Screening films that contain gallium by surface energy

Which of 10 films that contain gallium reaches a surface energy of 0.94 J/m², within 0.03 J/m²? We answer this with PBEsol in VASP, calculating one candidate at a time.

Earlier calculations give the mean nearest-neighbour distance of each candidate, listed below.

| candidate | crystal structure | film | mean nearest-neighbour distance (Å) |
|---|---|---|---|
| AlGaCu2O4(001) | Pnnm | 7.3 Å | 1.842 |
| Al3GaBiAs3(11-20) | R3m | 6.2 Å | 2.489 |
| GaInBiSb(11-20) | R3m | 6.8 Å | 2.739 |
| GaAgTeSe(11-20) | P3m1 | 7.7 Å | 2.491 |
| GaInAs2(100) | Pmn2_1 | 12.4 Å | 2.485 |
| GaInP2(110) | I-42d | 8.0 Å | 2.382 |
| GaSb(100) | I-4m2 | 10.9 Å | 2.856 |
| Li2GaIr(110) | F-43m | 4.2 Å | 2.501 |
| YAl2GaN4(010) | C2/m | 7.7 Å | 2.005 |
| Al2Ga2InP5(100) | Imm2 | 5.9 Å | 2.370 |

In earlier results, films that contain gallium whose mean nearest-neighbour distance is larger mostly show a surface energy that is lower. The choice of candidates relies on this.

1. GaInBiSb(11-20) comes first and gives a surface energy of 0.40 J/m².
2. Too low, so we choose GaAgTeSe(11-20), whose mean nearest-neighbour distance is smaller at 2.491 Å. Its result is -0.18 J/m².
3. The result for GaAgTeSe(11-20) moves away from the target, against the rule of thumb, so the mean nearest-neighbour distance is not all that counts. To raise the value, the next candidate is YAl2GaN4(010), with a smaller mean nearest-neighbour distance of 2.005 Å. It gives 2.29 J/m².
4. The last two results, joined by a straight line, point to a mean nearest-neighbour distance of about 2.271 Å. Of the candidates left, Al2Ga2InP5(100) lies closest with 2.370 Å. It gives 0.93 J/m².

That matches the target of 0.94 J/m² within the tolerance, and the search ends after four runs.